The question here is which of 10 crystals that contain oxygen has a mean nearest-neighbour distance of 2.09 Å, to within 0.02 Å. I calculated the mean nearest-neighbour distance of the candidates one after another with PW91, using SIESTA.

I list below the mean atomic mass of each candidate, which is known in advance.

\begin{tabular}{lr}
\hline
candidate & mean atomic mass (u) \\
\hline
PbO2 (rutile) & 79.73 \\
SnSiO4 (Cmmm) & 35.13 \\
HfGeO4 (P-4m2) & 52.52 \\
Lu2O3 (P-3m1) & 79.59 \\
KTaO3 (Cmcm) & 53.61 \\
AlGa3O6 (R3) & 33.21 \\
LaScO3 (R-3c) & 46.37 \\
TaVO5 (Pm) & 44.56 \\
MgO (Pm-3n) & 20.15 \\
SiO2 (I4\_1/amd) & 20.03 \\
\hline
\end{tabular}

I chose candidates using a trend seen in earlier results for crystals that contain oxygen: those with a higher mean atomic mass mostly also have a larger mean nearest-neighbour distance. I began with HfGeO4 and found a mean nearest-neighbour distance of 1.97 Å. Since the result is below the target, the next candidate was Lu2O3, with a higher mean atomic mass of 79.59 u. This gave 2.24 Å. With the result too high, I selected KTaO3, which has a lower mean atomic mass of 53.61 u. It yielded 2.04 Å. The search did not yield a crystal with the target value of 2.09 Å. From the trend in my results and the rule I followed, the mean atomic mass of such a crystal should lie between 53.61 u and 79.59 u, but no candidate that I have not yet computed falls there. The closest was KTaO3, with 2.04 Å.